The aim is to find the pressure at which Al4TeSeS2 (P3m1) attains a minimum direct gap of 1.781 eV, to within 0.005 eV. Calculations with r2SCAN+D3(BJ) in VASP provide the answer. Runs are available at 0, 1.5, 3 and 6 GPa and at no other settings.

The search starts at 0 GPa, where the result is 1.757 eV.

With the first run at the edge of the range and its value too low, every remaining candidate lies on one side. The search turns to 3 GPa and obtains 1.801 eV.

The two most recent runs define a straight line that meets the target at about 1.6 GPa. The run at 1.5 GPa, the nearest available setting, gives 1.778 eV.

This meets the target of 1.781 eV within the tolerance, so no further runs are needed.